The goal is a volume per atom of 13.2 Å³, to within 0.8 Å³, among 9 crystals of three elements. Candidates are calculated one after another with vdW-DF-cx in SIESTA 5.4.2.

The candidates and their known mean atomic mass:

```
candidate         mean atomic mass (u)
WSnTe4 (P-6m2)                   135.5
AuSi2P3 (Imm2)                    57.7
TiSeS (P6_3mc)                    53.0
Al6Co2Ni (P-3m1)                  37.6
Mg3ZnO4 (P4/mmm)                  25.3
HfPtSe4 (P2/m)                   114.9
CaHfN2 (P4/nmm)                   61.6
AlTlSb2 (P-4m2)                  118.7
K3LaCl6 (Fm-3m)                   46.9
```

In earlier results for crystals of three elements, mean atomic masses and volumes per atom mostly rise together: a higher mean atomic mass, a larger volume per atom. The selection follows this trend.

We start with AlTlSb2 and obtain 33.6 Å³. Too high, so next comes a crystal with a lower mean atomic mass: Al6Co2Ni, at 37.6 u. It gives 15.1 Å³. The linear estimate is a mean atomic mass of about 29.3 u. Of the remaining candidates, Mg3ZnO4 comes closest with 25.3 u, and it gives 9.7 Å³. Outcome after three runs: no hit. The expected range for the mean atomic mass is 25.3 u to 37.6 u, and no candidate left untried lies in it. The value for Al6Co2Ni came closest, at 15.1 Å³.